NaNbSO2 (P4/mmm): finding the pressure that gives the wanted density

The question is at what pressure the density of NaNbSO2 (P4/mmm) reaches 4.20 g/cm³, to within 0.02 g/cm³. It is answered by calculations with PBEsol in VASP. Only 0, 5, 10, 15 and 20 GPa are on offer as run settings.

Starting at 0 GPa, the result is 3.93 g/cm³. Because pressure raises the density, and the current value is too low, 10 GPa is the setting to try next. It gives 4.19 g/cm³. Inside the tolerance, so no further runs are needed. Two runs in all.